## Which of the lead-doped crystals reaches the wanted substitution energy?

Among 10 lead-doped crystals, we look for a substitution energy of 2.193 eV within 0.200 eV, running PET-MAD-S 1.6 calculations in UPET for one candidate at a time. The candidates and their changes in volume per atom, known from earlier calculations, appear in the table.

| candidate | crystal structure | defect | change in volume (%) |
|---|---|---|---|
| InAgO2 | P6_3/mmc | Pb-doped, cell of 32 atoms | 1.850 |
| AlIn2SbAs2 | Imm2 | Pb-doped, cell of 30 atoms | 1.112 |
| GaInSbAs | R3m | Pb-doped, cell of 28 atoms | 1.246 |
| ScAlN2 | R-3m | Pb-doped, +2% biaxial strain in the (0001) plane, cell of 32 atoms | 1.177 |
| HfTa2Nb3N6 | Amm2 | Pb-doped, cell of 24 atoms | 4.544 |
| AuPtSn4 | R-3m | Pb-doped, cell of 24 atoms | 0.873 |
| SrPtAs | P6_3/mmc | Pb-doped, cell of 24 atoms | 2.545 |
| CuSbS2 | Pnma | Pb-doped, cell of 32 atoms | 1.213 |
| Ga4SnO8 | C2/m | Pb-doped, cell of 26 atoms | 3.482 |
| Al3Co | Cu3Au type | Pb-doped, cell of 32 atoms | 3.472 |

The search relies on earlier results for lead-doped crystals, in which a larger change in volume per atom mostly comes with a higher substitution energy.

The first candidate is Pb-doped Ga4SnO8, and its substitution energy comes out at 4.179 eV. The last value lies above the target, so the next candidate needs a smaller change in volume per atom. We choose Pb-doped SrPtAs (2.545 %), which gives 1.382 eV. Too low. We therefore turn to Pb-doped Al3Co, whose change in volume per atom is larger at 3.472 %, and obtain 2.936 eV. The search ends without a match. The results so far and the rule that guides the search place the wanted crystal at a change in volume per atom between 2.545 % and 3.472 %, but none of the untried candidates falls in that range. The closest result is that of Pb-doped Al3Co, at 2.936 eV.